The task is to determine the biaxial strain in the (010) plane that brings the mean nearest-neighbour distance of Ti3Cr2N5 (C2/m) to 2.049 Å ± 0.001 Å, by calculations with MACE-MPA-0 in MACE. Only the settings -0.8, 0, +0.8 and +1.6 % can be computed.

Run one is made at 0 % and gives 2.035 Å.

The current result is too low, and stretching a crystal usually moves its atoms apart. This points to +1.6 % as the next setting. The run there gives 2.049 Å.

This meets the tolerance. The search is complete.